Finding the biaxial strain in the (001) plane at which ZrHf4C5 (I4/mmm) reaches a target volume per atom

Using PET-OMat-S in UPET 0.3.1, we searched for the biaxial strain in the (001) plane at which the volume per atom of ZrHf4C5 (I4/mmm) equalled 12.79 Å³ within 0.03 Å³. The available settings were -1.5, -0.75, 0, +0.75 and +1.5 %, and no calculations were made between or beyond them.

We began at 0 % and obtained 12.63 Å³. Given a value that was too low, and given that stretching a crystal usually gives it more volume, the search moved to +1.5 %. The calculation returned 12.93 Å³.

Drawing a straight line through the last two results, we estimated the target at about +0.80 %. We ran at +0.75 %, the nearest available setting, and obtained 12.78 Å³. The result was close enough to 12.79 Å³, within the tolerance, and the search stopped here.